A band gap of 3.87 eV, within 0.20 eV, was sought among 10 crystals that contain lithium by calculating one candidate at a time with LDA in GPAW. The structures used had been relaxed beforehand with r2SCAN. Each candidate's mean atomic mass, known beforehand, is shown below.

\begin{tabular}{lrr}
\hline
candidate & structure & mean atomic mass (u) \\
\hline
LiNi2Si & Heusler & 38.1 \\
Li3MgTl4 & P-4m2 & 107.8 \\
LiTaO3 & R3c & 47.2 \\
Li4Ag2BiSb & P-4m2 & 71.8 \\
KLiMnCl6 & P312 & 34.9 \\
Li3VO4 & Pnma & 17.0 \\
LiInO2 & I4\_1/amd & 38.4 \\
Li2GePbS4 & I-42m & 52.7 \\
Li3PO4 & Pnma & 14.5 \\
LiInS2 & I4\_1/amd & 46.5 \\
\hline
\end{tabular}

In the search, use was made of the tendency, seen in earlier results for crystals that contain lithium, of a higher mean atomic mass to go mostly with a smaller band gap.

First, Li3PO4 was calculated, yielding a band gap of 5.91 eV. This result is too high, so a candidate with a higher mean atomic mass was taken next: LiInS2, with a mean atomic mass of 46.5 u. It gave 0.84 eV. The two most recent results, joined by a straight line, point to a mean atomic mass of roughly 27.4 u. KLiMnCl6, with 34.9 u, is the nearest remaining candidate, and its calculation gave 1.50 eV. This result is too low, so a candidate with a lower mean atomic mass was taken next: Li3VO4, with a mean atomic mass of 17.0 u. It gave 3.82 eV. The result matches the target of 3.87 eV, and the search among the crystals was ended.